Which of these 8 crystals of space group P6_222 has a Debye temperature of 562 K, within 20 K? We'll check them one by one, using PBEsol in VASP. First, the mean nearest-neighbour distance of each candidate. These come from earlier calculations.

```
candidate  mean nearest-neighbour distance (Å)
CdTe                                     2.837
CrSi2                                    2.453
ZnTe                                     2.664
WPb2                                     2.958
MoSi2                                    2.553
WSn2                                     2.890
TiO2                                     1.808
VSi2                                     2.472
```

For crystals of space group P6_222, a larger mean nearest-neighbour distance mostly goes with a lower Debye temperature. That is what earlier results show. So it guides our choice. First candidate: CrSi2. Result: 825 K. Above target. Next is CdTe, whose mean nearest-neighbour distance is larger, at 2.837 Å. We get 174 K. The straight line through the last two results hits the target near 2.608 Å in mean nearest-neighbour distance. Of the crystals left, MoSi2 is nearest, with 2.553 Å. It comes out at 696 K. Draw a straight line through the last two results. Target at a mean nearest-neighbour distance of about 2.626 Å. So we take ZnTe, whose mean nearest-neighbour distance is 2.664 Å. That gives 242 K. So the search ends without a match. From what we have seen, and from the rule we used, the right crystal would have its mean nearest-neighbour distance between 2.553 Å and 2.664 Å. No remaining candidate has that. The closest was MoSi2, with 696 K.